### Exercise: screening crystals that contain zirconium for a target band gap

The task is to find, among 8 crystals that contain zirconium, a crystal with a band gap of 2.6 eV, within 0.1 eV. The band gap is computed for one candidate after another, using PBE in VASP. For each candidate, the formation energy is known from earlier work. We list them here.

<table>
<tr><th>candidate</th><th>formation energy (eV/atom)</th></tr>
<tr><td>ZrWP2O2 (Cm)</td><td>-1.293</td></tr>
<tr><td>Zr2HfMoO8 (P-4m2)</td><td>-2.974</td></tr>
<tr><td>ZrHf2Ti3C2N4 (Amm2)</td><td>-1.467</td></tr>
<tr><td>ZrGeSn2O8 (I-4)</td><td>-1.996</td></tr>
<tr><td>ZrHf2SiO8 (Cmm2)</td><td>-3.178</td></tr>
<tr><td>BaSrZr2O6 (Cmmm)</td><td>-3.286</td></tr>
<tr><td>ZrTiSi2 (P-6m2)</td><td>-0.666</td></tr>
<tr><td>Zr3InN4 (Pm-3m)</td><td>-1.125</td></tr>
</table>

Among crystals that contain zirconium, a higher formation energy mostly goes with a smaller band gap. This is known from earlier results. It helps us choose the next candidate. We start with BaSrZr2O6. The calculation gives 3.2 eV. We are above the target. We therefore move to a higher formation energy. The candidate Zr2HfMoO8 has -2.974 eV/atom and gives 0.4 eV. A straight line through the last two results puts the target at a formation energy of about -3.219 eV/atom. Of the remaining crystals, ZrHf2SiO8 comes nearest, with -3.178 eV/atom. It gives 2.6 eV. This lies within the tolerance. The search therefore stops at this crystal.